Which pressure gives NiCuPdSn (F-43m) a volume per atom of 13.71 Å³, within 0.03 Å³? Runs with PBEsol in VASP are used to find it. Runs are available only at 0, 2.5, 5 and 7.5 GPa.

The first setting is 0 GPa. It gives 14.17 Å³. So far the result is too high. Because pressure lowers the volume per atom, the search moved to 5 GPa. That run gave 13.77 Å³. The value moved toward the target but fell short. So the next run goes further, to 7.5 GPa. It gives 13.60 Å³. The search ends without a match. The target of 13.71 Å³ falls between the results for 5 GPa and 7.5 GPa. These are adjacent settings. Neither is within the tolerance. 5 GPa comes closest, at 13.77 Å³. Interpolating linearly gives about 5.9 GPa.

The table below lists all runs described above, in the order in which they were made.

```
pressure (GPa)	volume per atom (Å³)
0	14.17
5	13.77
7.5	13.60
```